The question is which of 11 sheets that contain chlorine has an electron affinity of 4.33 eV, within 0.07 eV. The electron affinity is calculated with HSEsol in VASP 6.6.1, one candidate at a time. Before these calculations, all structures had been relaxed with PBEsol.

For reference, the table gives the band gap of all candidates. The numbers are from earlier calculations.

| candidate | band gap (eV) |
|---|---|
| CdGeBr2Cl4 | 3.5 |
| CdGeCl6 | 4.0 |
| NiCl2 | 3.9 |
| KBiCl4 | 3.6 |
| MgCl2 | 7.4 |
| CdGeBr4Cl2 | 3.0 |
| LiBiCl4 | 3.8 |
| CaCdCl4 | 5.6 |
| CrBr2Cl | 3.4 |
| CaHgCl4 | 3.9 |
| CaZnCl4 | 5.7 |

For sheets that contain chlorine, earlier data link band gap and electron affinity in opposite directions. A larger band gap mostly comes with a smaller electron affinity. The search follows this link.

1. First, MgCl2 is calculated. It gives 1.79 eV.
2. The value is too low. The next crystal, LiBiCl4, has a smaller band gap of 3.8 eV. The result is 4.37 eV.

The result is within the tolerance of the target. This crystal is the answer, found after two runs.